**Selecting from crystals of space group Amm2 that contain oxygen by band gap**

This search asks which of 14 crystals of space group Amm2 that contain oxygen has a band gap of 0.9 eV, within 0.1 eV. We calculate the band gap with PBE in SIESTA 5.4.2, one candidate at a time.

The table below shows the formation energy of each candidate, as found in earlier calculations.

| candidate | formation energy (eV/atom) |
|---|---|
| Sr2ZrHfO6 | -3.4794 |
| W3MoO12 | -2.1161 |
| Be3CdO4 | -2.1460 |
| Sr2TiSnO6 | -2.6894 |
| KScRu2O6 | -1.5784 |
| Zn4Se3O | -0.7360 |
| HfTiPb2O6 | -2.5562 |
| RbKNb2O6 | -2.5812 |
| Ba2TiSnO6 | -2.6964 |
| W3TeO12 | -1.6754 |
| LiCuO4 | -0.2023 |
| TaPb2BiO6 | -1.7779 |
| MoSiO5 | -1.9109 |
| MgV2SnO8 | -1.9887 |

Among crystals of space group Amm2 that contain oxygen, a higher formation energy mostly goes with a smaller band gap, according to earlier results. The search uses this to pick candidates.

1. For LiCuO4, the first candidate, the calculation yields 0.0 eV.
2. The result falls short of the target. We pick Zn4Se3O, with a lower formation energy of -0.7360 eV/atom, and obtain 0.0 eV.
3. Too low, so we choose KScRu2O6, whose formation energy is lower at -1.5784 eV/atom. Its result is 0.0 eV.
4. That is too low, so the next candidate has a lower formation energy: Be3CdO4, at -2.1460 eV/atom. It gives 2.2 eV.
5. The last two results, joined by a straight line, point to a formation energy of about -1.8106 eV/atom. Of the candidates left, TaPb2BiO6 lies closest with -1.7779 eV/atom. It gives 1.7 eV.
6. To bring the value down, the next candidate is W3TeO12, with a higher formation energy of -1.6754 eV/atom. It gives 0.9 eV.

This crystal meets the target, and the search ends.